The biaxial strain in the (0001) plane is varied for CaCN2 (R-3m). The aim is a volume per atom of 14.395 Å³, with a tolerance of 0.020 Å³. Quantum ESPRESSO computes each run with PBEsol. The search is limited to the settings -0.75, 0, +0.75 and +1.5 %.

We start at 0 %. The result is 14.251 Å³. The value so far is too low. We know that stretching a crystal usually gives it more volume. The next setting is therefore +1.5 %. It gives 14.564 Å³. The linear estimate from the last two runs is about +0.69 %. We run the nearest setting, +0.75 %. The result is 14.407 Å³. This is close enough. The search is complete after three runs.